For SiGe2Sn (Pmn2_1), which thickness of a hydrogen-capped film with (100) faces gives an ionisation energy of 4.53 eV within 0.02 eV? Calculations with PBEsol in the unnamed plane-wave code decide. Only the settings 4.1, 6.2, 8.2 and 10.3 Å are available for calculation.

First run, at 4.1 Å: 4.92 eV. Since the first run already sat at an end of the range and came out too high, every remaining candidate lies on one side of it. Next: 6.2 Å. Result: 4.66 eV. Continuing in the same direction, to 10.3 Å: 4.46 eV. The target lies between the results at 6.2 Å and 10.3 Å, so 8.2 Å, between them, is next. It gives 4.53 eV. That meets the target of 4.53 eV within the tolerance, so no further run is needed.